**Finding the biaxial strain in the (001) plane that gives Mg2ZnO3 (I4/mmm) the wanted birefringence**

Task: find the biaxial strain in the (001) plane at which the birefringence of Mg2ZnO3 (I4/mmm) reaches -0.043, within 0.001. We answer this with PBEsol calculations in VASP 6.6.1. Pick the setting from this list: -0.75, 0, +0.75 and +1.5 %. Other values cannot be run.

First we calculate at -0.75 %. This gives -0.021. The first run used the setting at one end of the range, and its value is too high. Only settings on one side are left. The next run uses +0.75 %. It gives -0.036. We draw a straight line through the last two results. It meets the target at about +1.45 %. We run at +1.5 %, the closest setting we have, and get -0.043. The result is within the tolerance. The search is done.